### Tuning the volume per atom of Ga (Cmce) by biaxial strain in the (001) plane

We want to find the biaxial strain in the (001) plane at which Ga (Cmce) has a volume per atom of 19.497 Å³, to within 0.040 Å³. The calculations are done with RPBE+D3 in VASP 6.6.1. Keep in mind that calculations are possible at -3.6, -2.4, -1.2 and 0 % and at no other settings.

At -1.2 %, the first calculation gives 19.815 Å³. Known from physics: stretching a crystal usually gives it more volume. With the current value too high, the search moves to -3.6 % and obtains 19.238 Å³. The last two runs, joined by a straight line, point to roughly -2.5 %. At -2.4 %, the nearest setting available, the result is 19.511 Å³. That is close enough to the target, and no further run is needed.

All of the runs discussed so far are gathered below, in the order in which they were made.

```
strain (%)  volume per atom (Å³)
-1.2                      19.815
-3.6                      19.238
-2.4                      19.511
```